Screening crystals that contain indium by minimum optical phonon frequency

Among 11 crystals that contain indium, we want one with a minimum optical phonon frequency of 31.00 cm⁻¹, give or take 4.00 cm⁻¹. The calculations use PBE in the unnamed plane-wave code and treat one candidate per run.

Earlier calculations give the volume per atom of each candidate, listed in the table below.

```
candidate	structure	volume per atom (Å³)
AlInO3	R3m	11.2
InNiCu2	F-43m	13.9
InAg3	Cu3Au type	19.0
GaIn2Sb2P	Cm	30.7
Al2In2CoAu	R-3m	20.0
ScGaIn2N4	Cm	14.6
GaIn2As3	Imm2	27.5
GaIn4Sb3As2	I-4m2	32.3
In2S3	R-3c	22.9
Ca3In2	P4/mbm	32.1
In4SbAs2P	Pmm2	30.4
```

To choose the next candidate, the workflow relies on earlier results for crystals that contain indium: in these, a larger volume per atom mostly comes with a lower minimum optical phonon frequency.

1. For the first candidate, InAg3, the calculation gives 85.10 cm⁻¹.
2. The target lies below this result, so the search continues with GaIn2As3, which has a larger volume per atom of 27.5 Å³. It yields 51.95 cm⁻¹.
3. Too high, so we choose a larger volume per atom. The next candidate is GaIn2Sb2P (30.7 Å³), which gives 45.09 cm⁻¹.
4. That is too high, so the next candidate has a larger volume per atom: GaIn4Sb3As2, with 32.3 Å³. It gives 33.16 cm⁻¹.

Its result is within the tolerance, so the search stops here with this crystal as the answer.